We look for the thickness of a film with (001) faces that gives SnP (rock salt) a work function of 4.559 eV, to within 0.020 eV. Each run is a PBE calculation in Quantum ESPRESSO 7.5. We may pick from 5.6, 11.2, 16.8 and 22.4 Å. No other setting can be run.

At 16.8 Å, the first run gives 4.336 eV. Below target. To learn which way to move, a second run is made at 22.4 Å. It gives 4.258 eV. The result moved away from the target. Next is 5.6 Å, on the other side. It gives 4.568 eV. The result matches 4.559 eV within the tolerance. We stop here.

The table below lists every run described above, in the order in which it was made.

| thickness (Å) | work function (eV) |
|---|---|
| 16.8 | 4.336 |
| 22.4 | 4.258 |
| 5.6 | 4.568 |